This entry determines, by calculations with r2SCAN in VASP 6.6.1, the biaxial strain in the (010) plane that brings the in-plane stress of Ti2Ni2SiGe (P2_1/m) to −1.6 GPa within 0.3 GPa. The available runs are limited to the settings -1, -0.5, +0.5 and +1 %.

The search begins at +1 %, which gives 2.8 GPa.
The value so far is too high. Since more stretching needs more tensile stress, the next setting is +0.5 %, which gives 1.4 GPa.
Linear estimation from the last two runs suggests −0.57 %. Taking the nearest available setting, −0.5 %, one obtains −1.5 GPa.
The result meets the target within the tolerance, and the search stops here, after three runs.